**Screening of crystals that contain tin for a target effective electron mass**

Which of 16 crystals that contain tin has an effective electron mass of 0.49 mₑ within 0.02 mₑ? To answer this, candidates were calculated one after another using PBEsol as implemented in GPAW. The structures employed here were taken from earlier relaxations performed with PBE.

The following table lists, for each candidate, the band gap established in earlier calculations.

```
candidate	structure	band gap (eV)
SiGeSn2O8	Cmmm	1.041
Sr2HfSnO6	I4/m	3.784
Zr3Sn2Pb5O15	R3m	2.398
TiZn2SnO6	C2/m	2.049
GeSnN2	Ima2	0.738
Hf2SiSnO8	Immm	1.915
Cs2SnPbCl6	P4/mmm	1.321
ZnCdSn2O4	Pm	0.634
Ge3SnO8	Cmmm	0.548
HfSnO4	P2_1/m	2.596
ZrHfSnO6	P3m1	2.408
Ca4SnPbO8	P2/m	1.905
ZnHgSn2O6	R3	0.533
Ba2SrHf4SnO12	I4/mmm	3.385
SiSnC2	P-4m2	1.021
Sr2ZrSnO6	I4/m	3.793
```

Earlier results for crystals that contain tin show that those with a larger band gap mostly have a larger effective electron mass, and this trend was used to guide the choice of candidates. Starting with Sr2HfSnO6, the calculated effective electron mass is 0.37 mₑ. Since the result is too low, a candidate with a larger band gap was selected, namely Sr2ZrSnO6 (3.793 eV), which gives 0.50 mₑ. Its value matches the target of 0.49 mₑ within the tolerance, so this is the crystal being looked for.